Which biaxial strain in the (001) plane brings the mean nearest-neighbour distance of Mg4Te3S (P-4m2) to 2.6940 Å, within 0.0006 Å? Calculations with PBE, carried out in VASP, settle this. Runs are possible at -0.75, 0, +0.75 and +1.5 % and at no other setting.

A first calculation at +1.5 % gives 2.7059 Å.
The current value is too high. Since stretching a crystal usually moves its atoms apart, the setting should move accordingly. The next run uses +0.75 %. Its value is 2.7019 Å.
A straight line through the last two runs reaches the target at about -0.73 %. The nearest available setting is -0.75 %, and it gives 2.6938 Å.
The tolerance is satisfied. The search therefore ends.